This search looks for the biaxial strain in the (0001) plane that gives LuRuB (P-62m) an in-plane stress of -5.548 GPa, within 0.600 GPa. All runs use PBEsol in VASP 6.6.1. The available settings are -2, -1, +1 and +2 %. No others can be run.

At +1 %, the first calculation gives 2.735 GPa.

The result is too high. From physics, more stretching needs more tensile stress. That points to -1 % as the next setting. -1 % gives -2.811 GPa.

A straight line through the last two runs reaches the target at about -2.0 %. The nearest available setting is -2 %. It gives -5.717 GPa.

The value is within the tolerance. The target was -5.548 GPa. Runs made: three runs.